**Which of the single layers has the desired electron affinity?**

Our goal is an electron affinity of 3.355 eV, within 0.100 eV, and the candidates are 14 single layers. Each is calculated separately with PBE0@PBE using GPAW 26.7.0. Before these calculations, the crystal structures had been relaxed with a different method, namely PBE+D3(BJ). The table below lists, for each candidate, the band gap obtained in earlier calculations.

```
candidate   band gap (eV)
SiGe5P6              3.02
GeP                  2.98
PtO2                 3.98
ZrHfSe4              1.83
HfS2                 2.80
ZrHf2Se4S2           2.04
Sn2BrN               1.45
MgCl2                8.19
Zr2Se3S              1.96
ZnCdCl4              6.22
SnO                  4.06
WSeS                 3.00
YIO                  5.31
WSe2                 2.87
```

In earlier results for single layers, a larger band gap has mostly been accompanied by a smaller electron affinity. We use this trend to decide which of the candidates to examine.

The search begins with WSeS, which yields 2.915 eV. The result falls short of the target. We therefore choose ZrHf2Se4S2, with its smaller band gap of 2.04 eV, and the calculation gives 4.409 eV. The linear estimate based on the two most recent results is a band gap of about 2.72 eV. HfS2 comes closest among the remaining crystals, at 2.80 eV, and gives 4.442 eV. The result for HfS2 moved away from the target, against the rule of thumb, so the band gap is clearly not all that counts. The search continues nonetheless. Since the value lies above the target, we turn to a crystal with a larger band gap, namely GeP with 2.98 eV, and obtain 3.296 eV. This crystal is therefore the one the search was looking for.